PBE calculations in SIESTA are used to find at which pressure the lattice parameter c of ZrTiSi2 (Pmmm) equals 4.25 Å, within 0.01 Å. Calculations can be carried out only at the following settings: 0, 3, 6, 9 and 12 GPa.

The search starts at 0 GPa, which gives 4.49 Å. Physically, pressure usually shortens the lattice parameters. The value so far being too high, the next run uses 3 GPa and produces 4.41 Å. From a linear estimate through the last two runs, the target lies near 9.0 GPa. The run at 9 GPa, the closest available, gives 4.28 Å. The last step went the right way but not far enough, so the next run is at 12 GPa, further on. It gives 4.23 Å. The search ends without a match. Settings 9 GPa and 12 GPa are neighbours, and their results bracket the target of 4.25 Å, yet both fall outside the tolerance. Of the two, 12 GPa comes closest at 4.23 Å. Linear interpolation places the target at about 10.8 GPa.